# Screening crystals of space group I-4m2 for a chosen minimum direct gap

Calculations with PBEsol in Quantum ESPRESSO, one candidate at a time, are to find which of 8 crystals of space group I-4m2 has a minimum direct gap of 2.07 eV within 0.03 eV. Earlier calculations give the volume per atom of each candidate, as listed in the table below.

| candidate | volume per atom (Å³) |
|---|---|
| Al3As2P | 22.041 |
| LiLaNb2O7 | 13.298 |
| Zn7Se2S5 | 20.048 |
| NbGaO4 | 12.163 |
| ZnCd2Te3 | 32.116 |
| Mg3SeS2 | 23.675 |
| MgCd2S3 | 24.019 |
| Ga3AsP2 | 20.892 |

Earlier results for crystals of space group I-4m2 show that those with a larger volume per atom mostly have a smaller minimum direct gap. The choice of candidate follows this rule. The calculation for ZnCd2Te3, taken first, yields 0.74 eV. Since the result is too low, Zn7Se2S5 is taken next, with its smaller volume per atom of 20.048 Å³. It gives 1.72 eV. This result is too low, so a crystal with a smaller volume per atom is taken next: LiLaNb2O7, with a volume per atom of 13.298 Å³. It gives 1.83 eV. The result is too low, which points to a smaller volume per atom. The next candidate is therefore NbGaO4, with a volume per atom of 12.163 Å³, and it gives 2.09 eV. This is the crystal in question, and no further candidates need be examined.